This search goes through 11 crystals that contain selenium to find one whose minimum direct gap is 1.00 eV, within 0.07 eV. Candidates are run one at a time with optB88-vdW in SIESTA 5.4.2. All structures were first relaxed with PBE and then used as they were. We already have the mean atomic mass for all candidates, as listed here.

```
candidate,mean atomic mass (u)
Zn2Cd2Te3Se (R3m),102.17
BaAg2SnSe4 (I222),98.46
MgCdSe2 (P3m1),73.66
Zn5Se4S (R3m),67.48
Mg6Te5Se (P3m1),71.90
MgHg3SeS3 (Pm),100.15
NaGaSe2 (I4/mcm),62.66
In2Se3 (Cc),93.31
Al2Se3 (Cc),58.18
ZrSnSe2S2 (C2),72.00
Ga2Se3 (Cc),75.27
```

Among crystals that contain selenium, a higher mean atomic mass has mostly gone with a smaller minimum direct gap in earlier results, and the search uses this to choose the next candidate. The first candidate is MgHg3SeS3, and its minimum direct gap comes out as 0.19 eV. Too low, so we choose a lower mean atomic mass. The next candidate is Ga2Se3 (75.27 u), which gives 0.97 eV. This crystal therefore meets the target of 1.00 eV, and the search is complete after two runs.